Selecting among crystals that contain arsenic by their mean nearest-neighbour distances

Using Quantum ESPRESSO at the vdW-DF3-opt2 level, I search 9 crystals that contain arsenic for a mean nearest-neighbour distance of 2.36 Å, with a tolerance of 0.03 Å, calculating one candidate at a time.

I use the known mean atomic mass of the candidates, given below, to guide the search.

```
candidate     structure  mean atomic mass (u)
B2AsN             P-4m2                 27.64
BaCaLi2As2        P-3m1                 56.86
GaInCdSiAs4         I-4                 78.09
ZnAlAsSe            R3m                 61.56
B4As3N            P-43m                 35.25
Ge2As2O          Cmc2_1                 62.22
Ga2In4As3P3        P3m1                 76.37
Mg2SiGeAs4          I-4                 56.13
Ga2In4Sb3As3       P3m1                 99.06
```

Earlier results for crystals that contain arsenic show that those with a higher mean atomic mass mostly have a larger mean nearest-neighbour distance. I use this trend to guide the choice of the next candidate.

I begin with BaCaLi2As2 and find a mean nearest-neighbour distance of 2.81 Å. Too high. A crystal with a lower mean atomic mass comes next, namely B2AsN at 27.64 u, which gives 1.78 Å. The value lies below the target, so I select Mg2SiGeAs4, with a higher mean atomic mass of 56.13 u. I find 2.45 Å. With the result above the target, I move to B4As3N, whose mean atomic mass of 35.25 u is lower. The calculation gives 1.85 Å. For a target of 2.36 Å, the results so far narrow the expected mean atomic mass to the interval from 35.25 u to 56.13 u. None of the untried candidates lies within this interval, and the search therefore ends without a hit. The best result, obtained for Mg2SiGeAs4, was 2.45 Å.